Calculations with LDA in VASP 6.6.1 are carried out on 12 crystals that contain aluminium, one at a time, to find one with a band gap of 3.70 eV, within 0.10 eV.

The table below gives the known mean atomic mass of every candidate.

| candidate | mean atomic mass (u) |
|---|---|
| Sc3Al3Ga5BN12 (P31m) | 31 |
| NbAlPb2O6 (Amm2) | 63 |
| AlGaO3 (R-3) | 29 |
| Al4Cd2Se7S (R3m) | 66 |
| Al2GaInP4 (P3m1) | 45 |
| Al2GaSb2As (Imm2) | 74 |
| Al4CuRu (R-3m) | 45 |
| LaAlPb (I4_1md) | 124 |
| AlIn5Sb5P (Cm) | 103 |
| Al2Ge2Te5 (P-3m1) | 93 |
| AlNi2Ge (P4/mmm) | 54 |
| Al3GaB2N6 (P3m1) | 21 |

For crystals that contain aluminium, previous results indicate that the band gap is mostly smaller where the mean atomic mass is higher. The next candidate is chosen on this basis.

The first candidate is Al2GaSb2As, whose band gap comes out as 0.47 eV. The value lies below the target. The search therefore moves to Al3GaB2N6, whose mean atomic mass of 21 u is lower, and obtains 3.69 eV. With 3.69 eV, Al3GaB2N6 satisfies the target, and no further candidates need to be calculated.